Matching a wanted volume per atom within crystals that contain sulfur

Which of 11 crystals that contain sulfur has a volume per atom of 22.1 Å³, within 0.4 Å³? The volume per atom is calculated for one candidate at a time with AM05 in VASP 6.6.1.

The table below gives the known mean atomic mass of every candidate.

\begin{tabular}{lrr}
\hline
candidate & structure & mean atomic mass (u) \\
\hline
GaCuTeS & Cc & 73 \\
Sn4Se3S & Pm-3m & 93 \\
NaVS2 & P-3m1 & 35 \\
Ga2GeS & I-42d & 61 \\
LiInSeS & I2\_12\_12\_1 & 58 \\
Zn4TeSe2S & Pm & 72 \\
AgHgSI & Pmma & 117 \\
Cd6TeSeS4 & P3m1 & 84 \\
MnS2 & Pnnm & 40 \\
Bi2SO2 & Pnnm & 96 \\
Zn2SeS & P3m1 & 60 \\
\hline
\end{tabular}

Within crystals that contain sulfur, earlier results link a higher mean atomic mass to a larger volume per atom in most cases. This points the search to the next candidate.

For Zn2SeS, calculated first, the result is 21.0 Å³. Since the value falls short of the target, Ga2GeS follows, with a higher mean atomic mass of 61 u. It yields 22.0 Å³. That settles the search: this crystal is the one wanted.